Goal: among 13 crystals that contain thallium, find one with a minimum direct gap of 3.3 eV within 0.1 eV. The minimum direct gap is computed with HSE06 in VASP for one candidate after another. The crystal structures were relaxed beforehand with PBE. The mean atomic mass is already known for every candidate and is listed below.

```
candidate                  mean atomic mass (u)
TaTlPb2O6 (Fm-3m)                            90
TlPbI3 (cubic perovskite)                   158
CsTlF3 (Fm-3m)                               79
YTlS2 (R-3m)                                 89
TlI (rock salt)                             166
RbTlSn2I6 (P4/mmm)                          129
CsTlBr3 (Fm-3m)                             115
NbTl3Se4 (I-43m)                            128
TlClO4 (F-43m)                               51
TlSbO3 (R-3)                                 75
Tl2SnPbICl5 (Pmmm)                          104
Ga4Tl4TeSe6S (Amm2)                         108
InTl2AuCl6 (P-3m1)                           93
```

Earlier results for crystals that contain thallium show that those with a higher mean atomic mass mostly have a smaller minimum direct gap. This relation guides the choice among the candidates. First run: RbTlSn2I6, giving 1.0 eV. That is too low, so the next candidate should have a lower mean atomic mass. I chose TlSbO3, whose mean atomic mass is 75 u. It gives 3.5 eV. From the last two runs, a straight line reaches the target at a mean atomic mass of about 79 u. I took CsTlF3 (79 u), the nearest one left, and got 3.8 eV. The result for CsTlF3 moved away from the target, against the rule of thumb, so mean atomic mass is not the only factor. I continue the search. Since the result is above the target, I picked a crystal with a higher mean atomic mass: TaTlPb2O6, at 90 u. It gives 3.3 eV. That is within tolerance of the target, so this is the crystal the search was for.